### A screen of crystals of three elements by minimum direct gap

Which of 14 crystals of three elements has a minimum direct gap of 1.31 eV, within 0.10 eV? The minimum direct gap is calculated for one candidate at a time. The calculations use PBE in SIESTA. For each candidate, the mean atomic mass is known in advance. It is shown below.

| candidate | structure | mean atomic mass (u) |
|---|---|---|
| Zr2HfO6 | Immm | 51 |
| GaHO2 | Pa-3 | 26 |
| Li2Si2O5 | Ccc2 | 17 |
| Na3AsS4 | I-43m | 34 |
| Ga3AlAs4 | P3m1 | 67 |
| Li2ZrN2 | P-3m1 | 27 |
| Mg5SeS4 | R3m | 33 |
| Mg3Te2Se | C222 | 68 |
| NaAsF6 | R-3 | 26 |
| AlAsO4 | P3_221 | 28 |
| K5ICl4 | P4/mmm | 46 |
| YTaO4 | P2_1/c | 56 |
| ZrHfS4 | Pmmn | 66 |
| In2WO6 | P4_2/mnm | 57 |

For crystals of three elements, earlier results link two properties. When the mean atomic mass is higher, the minimum direct gap is mostly smaller. The search follows this trend. First comes GaHO2. Its result is 2.40 eV. That is too high. So the next crystal should have a higher mean atomic mass. The choice is Na3AsS4, with a mean atomic mass of 34 u. It gives 1.25 eV. The search ends here. This crystal is the one sought.